Finding the biaxial strain in the (001) plane that gives Hf2SiSnO8 (I-4m2) a desired minimum direct gap

For Hf2SiSnO8 (I-4m2), the biaxial strain in the (001) plane is sought at which its minimum direct gap comes to 4.13 eV, within 0.01 eV, by means of r2SCAN calculations performed with VASP. Calculations are available only at -1, 0, +1 and +2 %, so the answer can be given only in terms of these settings.

At 0 %, the initial run produces 4.18 eV. Since the result is too high and the direction of change is not yet known, a second run is carried out at +1 %, which yields 4.13 eV. With this value inside the tolerance, the search is complete, having taken two runs in total.